Our target is an in-plane stress of 1.0 GPa for Al2SbAs (P-4m2), with a tolerance of 0.2 GPa. The setting we vary is the biaxial strain in the (001) plane, and each run uses PBEsol in VASP. Runs are limited to -2, -1, +1 and +2 %, and no other setting can be chosen.

We start at +2 % and obtain 1.7 GPa.

So far the result is too high, and more stretching needs more tensile stress. The search therefore moves to +1 %, on the side that corrects this, and obtains 0.9 GPa.

That is close enough to 1.0 GPa to fall within the tolerance, and the search stops after two runs.